The aim is to find the biaxial strain in the (001) plane at which the density of HfTiGe2 (Pmma) reaches 9.055 g/cm³, to within 0.006 g/cm³. This is determined from calculations with PBEsol in VASP. Calculations are available only at 0, +1.2, +2.4 and +3.6 %.

The initial calculation, at 0 %, returns 9.128 g/cm³. At this stage the result is too high. It is known that stretching a crystal usually lowers its density, so the search moved to +2.4 %, which gave 9.021 g/cm³. A straight line through the last two runs reaches the target at about +1.6 %. The nearest available setting is +1.2 %, which gives 9.052 g/cm³. This meets the target within the tolerance, so the search is complete after three runs.